Target: a minimum direct gap of 1.45 eV for MoS2 (P6_3/mmc), within 0.03 eV. Setting to vary: biaxial strain in the (0001) plane. Each value is calculated with rev-vdW-DF2 in Quantum ESPRESSO. The setting is limited to a fixed set. It can take -1.5, 0, +1.5 and +3 %, and nothing in between.

At +3 %, the first run gives 1.37 eV.

As the first run was made at an end of the range and fell short, there is just one direction left to explore. Trying 0 % gives 1.67 eV.

The last two runs define a straight line. It meets the target at roughly +2.2 %. At +1.5 %, the nearest setting, we get 1.51 eV.

We stop here with no setting found. The results for +1.5 % and +3 % lie on either side of 1.45 eV, and no setting lies between them. Both miss the tolerance. The closest result is 1.51 eV, from +1.5 %. The target would be reached at about +2.1 % on a straight line.